For GeS2 (I-42d), the maximum gap near the Fermi level depends on the share of S replaced by Te. The aim is to find the setting that gives 2.6 eV within a tolerance of 0.1 eV, and PBEsol+D3(BJ) calculations in VASP 6.6.1 are used for this. Prior to these calculations, each crystal structure was relaxed with HSE06. The settings at which a calculation may be performed are restricted to 0, 3.12, 5 and 12.5 %.

At 5 %, the calculation yields 2.0 eV.

A value below the target is obtained, and a second point is needed to see the trend. At 3.12 %, the result is 2.1 eV.

A further step in the same direction is needed. At 0 %, the calculation gives 2.6 eV.

Since this lies within the tolerance, no further run is needed.